AlGa3P4 (R3m): finding the pressure that gives a target band gap

The aim was a band gap of 1.652 eV for AlGa3P4 (R3m), within 0.007 eV, by varying the pressure. Calculations used r2SCAN+rVV10 in VASP 6.6.1. All structures were first relaxed with PBE. Only 0, 1.5, 3, 4.5 and 6 GPa are available as settings for the runs.

The run at 0 GPa gives 1.762 eV.

An extreme setting was tried first. It gave a value that was too high, which left settings on one side only. The second run, with 1.5 GPa, gave 1.723 eV.

From a straight line through the last two results, the target lies at about 4.2 GPa. At 4.5 GPa, the closest setting, the value is 1.651 eV.

The search stops here, since the result matches 1.652 eV within the tolerance.